Which of 12 crystals that contain tin has a formation energy of -0.35 eV/atom, within 0.08 eV/atom? We calculate the formation energy for one candidate at a time, with LDA in VASP. We start from the volume per atom values of the candidates, which come from earlier calculations:

| candidate | structure | volume per atom (Å³) |
|---|---|---|
| CuSnO2 | P4mm | 14.70 |
| NiAuPdSn | P3m1 | 17.23 |
| Hf3SnO8 | C2/c | 10.66 |
| Lu2Au2GeSn | P3m1 | 20.27 |
| Sn2Se3S | P3m1 | 23.95 |
| SiGeSn2Te8 | P-42m | 30.70 |
| SiSnAs2 | P3m1 | 24.97 |
| Ge4SnTe2S3 | I4mm | 22.77 |
| GeSn2C | R3m | 21.30 |
| Mg3ZnPt3Sn | Pmm2 | 16.17 |
| Zn2GeSnO6 | R3 | 10.35 |
| SnPb3Te2Se2 | I4/mmm | 29.67 |

We can use a trend from earlier results: in crystals that contain tin, a larger volume per atom usually comes with a higher formation energy.

The first candidate is SiGeSn2Te8, with a formation energy of 0.07 eV/atom. Too high. We pick a crystal with a smaller volume per atom, SnPb3Te2Se2 (29.67 Å³), and get -0.39 eV/atom. This is the crystal we were looking for.